# Reaching a wanted mean nearest-neighbour distance in Cu2SeS (P3m1) by adjusting the share of S replaced by Te

The question for Cu2SeS (P3m1) is this: at which share of S replaced by Te does its mean nearest-neighbour distance come to 2.41 Å, within 0.01 Å? Calculations with PBEsol in VASP 6.6.1 will tell us. In answering this, we are restricted to the settings at which a run can be made, namely 0, 33.3, 66.7 and 100 %.

We begin at 33.3 %, where the calculation yields 2.34 Å. The value is below the target, but from one run alone we cannot tell in which direction to go. A second run at 100 % gives 2.41 Å. That falls within the tolerance, so no further runs are needed, and the search is complete after two runs.